**Looking through single layers that contain selenium for a given electron affinity**

We're looking among 13 single layers that contain selenium for one with an electron affinity of 4.0 eV, give or take 0.1 eV. Each candidate is calculated with r2SCAN+D3(BJ) in VASP, one after the other.

Each candidate's band gap is already known from earlier calculations, and the table shows them.

```
candidate,band gap (eV)
In2Se3,1.7
Mg2Al2Se5,2.0
Zr2TiSe6,0.4
TiSn3SeS7,0.8
Hf2Sn2Se5S3,1.2
W2Se3S,1.7
Hf3Te2Se3S,0.3
HfSe2,1.0
Hf4Se3S5,1.2
SnSe2,1.1
Hf2TiSe3S3,0.5
Zr3Se2S4,1.3
TiSn2Se6,0.3
```

The choice is guided by earlier results for single layers that contain selenium, in which a larger band gap mostly came with a smaller electron affinity.

Let's begin with SnSe2. Its electron affinity is 5.2 eV. The result is above the target, so we pick a crystal with a larger band gap, namely Mg2Al2Se5 at 2.0 eV, and get 3.1 eV. Since that's too low, we look for a smaller band gap. For Zr3Se2S4 the band gap is 1.3 eV, and the result is 5.2 eV. We're over the target, so the next candidate should have a larger band gap. In2Se3 has 1.7 eV, and it comes out at 4.0 eV. That meets the target of 4.0 eV within the tolerance, so this crystal is the answer. The search took four runs.